## Choosing a crystal with a set surface energy from a group of films with (111) faces

Among 11 films with (111) faces, the aim was to find one with a surface energy of 1.6 J/m², within 0.1 J/m². Each candidate was calculated separately with r2SCAN in VASP. The following table gives the mean nearest-neighbour distance of the candidates, which had been calculated earlier.

```
candidate     crystal structure    film  mean nearest-neighbour distance (Å)
YSn3(111)            Cu3Au type  13.4 Å                                3.142
Cu2O(111)                 Pn-3m   7.2 Å                                1.838
K2S(111)           antifluorite  12.7 Å                                3.203
Ca2Si(111)         antifluorite   4.1 Å                                3.099
BaCl2(111)             fluorite  17.1 Å                                3.163
Au(111)                     fcc   7.1 Å                                2.918
Al2Cu(111)         antifluorite   9.9 Å                                2.455
TiAl3(111)           Cu3Au type  11.4 Å                                2.731
Ni2Si(111)         antifluorite   9.1 Å                                2.250
Cs2TeI6(111)              Fm-3m  20.1 Å                                3.217
Ni3Sn(111)           Cu3Au type   6.4 Å                                2.533
```

For films with (111) faces, earlier results had shown that a larger mean nearest-neighbour distance mostly went with a lower surface energy. The next candidate was chosen with this in mind.

The first calculation was for Au(111), and the result was 0.9 J/m². Because the result was too low, the search turned to a smaller mean nearest-neighbour distance. Ni2Si(111), with a mean nearest-neighbour distance of 2.250 Å, gave 1.5 J/m². The result was within the tolerance, so this crystal was the one looked for.